The aim is to find, among 14 crystals that contain titanium, one with a volume per atom of 21.0 Å³ to within 0.8 Å³. Candidates are calculated one after another using PBE in VASP.

The mean atomic mass is already known for every candidate and is listed below.

| candidate | structure | mean atomic mass (u) |
|---|---|---|
| Ti2BN3 | P6/mmm | 25 |
| Ti2Al | antifluorite | 41 |
| TiB2 | P6_3/mmc | 23 |
| TiSn5 | P4/mmm | 107 |
| Ti3Pb2O2 | P6/mmm | 84 |
| ZrTi2B3 | P6mm | 37 |
| HfTi2Ge3 | P-6m2 | 82 |
| TiCuCl2 | P-3m1 | 46 |
| TiC3 | P6_3/mmc | 21 |
| TiTa3Si8 | P1 | 68 |
| La2TiF | P4/mmm | 86 |
| Ti4C | P-43m | 41 |
| TiSiTe4 | Cmmm | 98 |
| Ti3Si2 | P6_3/m | 40 |

For crystals that contain titanium, earlier results indicate that the volume per atom is mostly larger where the mean atomic mass is higher. This trend guides the choice.

As a starting point, TiB2 is calculated, giving a volume per atom of 9.4 Å³.

Too low a result leads to TiCuCl2, a candidate with a higher mean atomic mass (46 u). The calculation gives 20.0 Å³.

Because the last result is too low, TiTa3Si8 is chosen next for its higher mean atomic mass, 68 u. It yields 14.6 Å³.

With TiTa3Si8, the value moves away from the target despite the rule of thumb, so the mean atomic mass cannot be all that counts. The search proceeds. Because the last result is too low, Ti3Pb2O2 is chosen next for its higher mean atomic mass, 84 u. It yields 21.1 Å³.

In total four runs were needed to find the crystal that was looked for.